Searching over share of Zn replaced by Mg for a target formation energy in Zn3CdSeS3 (R3m)

The task is to find the share of Zn replaced by Mg at which Zn3CdSeS3 (R3m) has a formation energy of -1.018 eV/atom. A result within 0.020 eV/atom counts. We use PET-OMAD-S in UPET. We can only run the calculation at a fixed set of settings. These are 0, 33.3, 66.7 and 100 %.

Run one, at 0 %, gives -0.728 eV/atom. We started at the extreme setting. The value was too high. So we can only move in one direction, and 66.7 % comes next. It gives -1.021 eV/atom. The result lies within the tolerance. The search is over after two runs.